Volume per atom of TaCo3 (Cu3Au type) as a function of biaxial strain in the (110) plane

We search for the biaxial strain in the (110) plane that brings the volume per atom of TaCo3 (Cu3Au type) to 12.032 Å³. The tolerance is 0.030 Å³. All runs use optB88-vdW in SIESTA 5.4.2. Runs are possible only at -1.5, -0.75, 0, +0.75 and +1.5 %.

First run: at 0 %, the value is 11.952 Å³.

So far the result is too low. Since stretching a crystal usually gives it more volume, the next run uses +1.5 %. The result is 12.211 Å³.

Drawing a straight line through the last two results gives about +0.46 %. The nearest setting we can use is +0.75 %. There the value is 12.089 Å³.

Between 0 % and +0.75 % the result passes the target of 12.032 Å³. Still, neither setting comes within the tolerance. We report +0.75 %, with 12.089 Å³, as the closest. The target would be reached at about +0.44 % on a straight line between them.